Using GPAW 26.7.0 with revPBE, we calculate the ionisation energy of 16 films that contain aluminium one by one until one comes to 4.731 eV, within 0.080 eV. Before these calculations, all structures were relaxed with a different method, PBE.

For each candidate, the band gap is known from earlier calculations and is shown below.

```
candidate	crystal structure	film	band gap (eV)
AlGa2N3(010)	Imm2	19.1 Å	2.09
GaAlSb2(11-20)	R3m	4.4 Å	1.27
AlGaInP3(11-20)	P3m1	8.0 Å	1.48
Al2O3(100)	C2/m	17.4 Å	4.33
AlGa4P5(100)	Imm2	5.8 Å	0.58
Al4Ga2As3P3(100)	–	8 Å, P at the surface	1.27
YAlO3(11-20)	–	11 Å, O at the surface	4.09
AlGaSbP(11-20)	P3m1	8.3 Å	1.25
AlInSbP(11-20)	R3m	6.4 Å	0.22
AlGa2P2N(100)	Imm2	7.3 Å	0.53
AlCuTe2(110)	I-42d	8.6 Å	1.02
Y2Al2SeO5(11-20)	–	11 Å, Se at the surface	2.84
Al4GaAs2P3(100)	Imm2	7.9 Å	1.39
AlIn2As3(11-20)	P3m1	8.5 Å	1.13
AlIn3P4(010)	Cm	8.3 Å	1.54
AlInAsP(11-20)	R3m	10.3 Å	0.96
```

Among films that contain aluminium, a larger band gap has mostly gone with a higher ionisation energy in earlier results, and the search uses this as a guide.

1. The first result, for Al2O3(100), is 6.704 eV.
2. Too high. The next choice is AlCuTe2(110), whose band gap of 1.02 eV is smaller, and its result is 4.678 eV.

This crystal falls within the tolerance and is therefore the match. The search took two runs.